Target: a volume per atom of 30.9 Å³ (tolerance 0.2 Å³) for CaPb3 (Cu3Au type), adjusted through the share of Pb replaced by Sn. Method: SevenNet-l3i5, SevenNet. Calculations are available only at 0, 33.3, 66.7 and 100 %.

The first run, at 66.7 %, gives 28.5 Å³. The result lies below the target. A second run at 100 %, needed to establish the direction, gives 27.3 Å³. A linear estimate based on the last two runs gives about 0 %. Of the available settings, 0 % is closest. It yields 30.8 Å³. With this result inside the tolerance, the search is complete. It required three runs.